# Which shear strain between [11-20] and [1-100] gives ZnCd3Se4 (P3m1) the minimum direct gap I wanted

To find the shear strain between [11-20] and [1-100] that brings the minimum direct gap of ZnCd3Se4 (P3m1) to 0.521 eV (within 0.004 eV), I ran a series of PBE calculations in GPAW. For this I'm restricted to runs at 0, +1.5, +3 and +4.5 %.

My first run was at 0 %, which gives 0.550 eV. With the first run placed at one end of the range of settings and its result too high, all remaining candidates lie on a single side. Among them, +1.5 % comes next, and it gives 0.523 eV. Since this is within the tolerance, I ended the search here.